Adjusting biaxial strain in the (001) plane to reach a chosen in-plane stress in Si2GeSnO8 (P2/m)

The in-plane stress of Si2GeSnO8 (P2/m) should come to −4.2 GPa (tolerance 0.9 GPa). The biaxial strain in the (001) plane is varied, and each setting is calculated with MACE-MPA-0+D3(BJ) in MACE. Runs can be done only at -2.4, -1.2, +1.2 and +2.4 %.

Beginning with −2.4 %, the value comes out at −9.5 GPa. Current value too low. As more stretching needs more tensile stress, +1.2 % is the setting to try now. It gives 4.6 GPa. On a linear estimate the target lies at about −1.0 %. The closest setting that can be run is −1.2 %: −4.7 GPa. Target reached, and the search ends after three runs.

For reference, here is the full list of runs so far, oldest first.

\begin{tabular}{lr}
\hline
strain (\%) & in-plane stress (GPa) \\
\hline
-2.4 & -9.5 \\
1.2 & 4.6 \\
-1.2 & -4.7 \\
\hline
\end{tabular}